**Finding the pressure that gives Ba2SrTi3O9 (Cmmm) a chosen lattice parameter a**

The aim is to find the pressure at which the lattice parameter a of Ba2SrTi3O9 (Cmmm) reaches 5.5847 Å, within 0.0090 Å. Calculations with MACE-MPA-0 in MACE answer this. The available runs cover the settings 0, 5, 10 and 20 GPa. No other setting can be run.

A first calculation is made at 0 GPa. It yields 5.6648 Å.
The last result was too high. The correction follows from the fact that pressure usually shortens the lattice parameters. The next run was made at 5 GPa. This gave 5.6139 Å.
The last two runs suggest, by a linear estimate, a setting of about 7.9 GPa. The closest available one is 10 GPa. It gives 5.5687 Å.
The target of 5.5847 Å lies between the results for 5 GPa and 10 GPa. These two settings are neighbours among those available. Neither result lies within the tolerance. The closer of the two is 10 GPa, with 5.5687 Å. A straight line between the two results reaches the target at about 8.2 GPa.